Task: find the biaxial strain in the (100) plane at which BaHfFe2Si2 (P4mm) has a density of 6.72 g/cm³ (tolerance 0.02 g/cm³). Calculations are run with PBE in VASP. Runs are possible only at the following settings: -1.6, -0.8, 0, +0.8 and +1.6 %.

The first run is made at +0.8 %. Result: 6.47 g/cm³.
Result so far: too low. It is known that stretching a crystal usually lowers its density. Accordingly, −0.8 % was run next and gave 6.63 g/cm³.
By a straight line through the two latest results, the target lies at about −1.70 %. The run at −1.6 %, nearest to it, gives 6.71 g/cm³.
The result lies within the tolerance of the target, so the search was ended after three runs.